Finding the biaxial strain in the (001) plane that gives Na3LiNb4O12 (C2) a chosen mean nearest-neighbour distance

At which biaxial strain in the (001) plane does the mean nearest-neighbour distance of Na3LiNb4O12 (C2) reach 1.980 Å, within 0.001 Å? This section answers the question with PBEsol calculations in the unnamed plane-wave code. Calculations are available at -1.5, -0.75, 0, +0.75 and +1.5 % and at no other settings.

The first run, at 0 %, gives 1.977 Å.

To correct a value that is too low, we use the fact that stretching a crystal usually moves its atoms apart. This leads to +0.75 %, and the run gives 1.980 Å.

This meets the tolerance, and the search finishes.